This search goes through 11 crystals that contain tantalum to find one with an effective hole mass of 2.51 mₑ, within 0.08 mₑ. Candidates are calculated one by one with r2SCAN, using VASP 6.6.1. Before these calculations, the structures had been relaxed with PBE, which is a different method. The following table gives the band gap of the candidates, taken from earlier calculations.

```
candidate    structure  band gap (eV)
TaSi2BiO8        I-4m2           2.01
ScTaO4          I4_1md           3.63
ScTaO4           I-4m2           3.15
TaAg2SbO6          R-3           2.05
Ca2TaBiO6         I4/m           2.87
TaBi2SbO8         Immm           0.60
TaSbO5              Pm           1.55
Li3TaTe4O12         P1           3.41
MgTa2SnO8         Amm2           2.62
LuTaO4          I4_1md           3.80
Na2TaNbO6         P4/m           2.33
```

For crystals that contain tantalum, earlier results give a useful rule: when the band gap is larger, the effective hole mass is mostly larger too. The choice below follows this rule.

The first calculation is for TaAg2SbO6 and gives 1.96 mₑ. This is too low, so the next candidate should have a larger band gap. We take MgTa2SnO8, whose band gap is 2.62 eV. It gives 1.52 mₑ. MgTa2SnO8 gives a result further from the target, although the rule of thumb suggested otherwise. Other factors besides the band gap play a role. The search continues. To raise the result, we choose a larger band gap. The candidate LuTaO4 (3.80 eV) gives 3.14 mₑ. Linear estimate: a band gap of about 3.34 eV. Nearest candidate left: Li3TaTe4O12, with 3.41 eV. Result: 2.55 mₑ. This matches the target of 2.51 mₑ within the tolerance, so this crystal is the one we are looking for.